A screen of films that contain tungsten by net spin moment per atom

The target is a net spin moment per atom of 0.16 μB, within 0.03 μB. There are 14 films that contain tungsten to choose from. Candidates are calculated one by one, using PBEsol in the unnamed plane-wave code. For each candidate, the mean nearest-neighbour distance has already been calculated. The values are collected below.

```
candidate          crystal structure                    film  mean nearest-neighbour distance (Å)
NiWO4(110)                      P2/c                  10.6 Å                               1.8658
CrW2MoN4(010)                     Cm                   4.2 Å                               2.0118
CuWO4(001)                      P2/c                   7.5 Å                               1.8152
Nb2VWO8(010)                    Cmm2                   3.4 Å                               1.9357
MnGa2Ni4W(100)                     –   8 Å, W at the surface                               2.4716
MnW(010)                        Cmm2                   6.4 Å                               2.5018
CoW(11-20)                   WC type                   5.4 Å                               2.4463
Zr3VW2C6(11-20)                    –   9 Å, V at the surface                               2.1124
Mn2Ni5W3(110)                      –  9 Å, Mn at the surface                               2.5214
MnCo2WP2(100)                 Pmn2_1                   3.5 Å                               2.2996
VWMo3C5(010)                       –  14 Å, V at the surface                               2.1172
VWO4(100)                       Cmmm                  13.2 Å                               1.8808
Zr3TiW2C6(11-20)                   –  9 Å, Ti at the surface                               2.1423
MnCo2Ni2Pt2W(110)                  –   8 Å, W at the surface                               2.4460
```

Earlier results cover films that contain tungsten. In them, the net spin moment per atom is mostly larger where the mean nearest-neighbour distance is larger. This helps decide which candidate to try.

1. The first candidate is VWO4(100). Its net spin moment per atom comes out at 0.24 μB.
2. This lies above the target. A smaller mean nearest-neighbour distance should help. CuWO4(001) is taken next, with a mean nearest-neighbour distance of 1.8152 Å. The result is 0.15 μB.

This is the crystal we were looking for.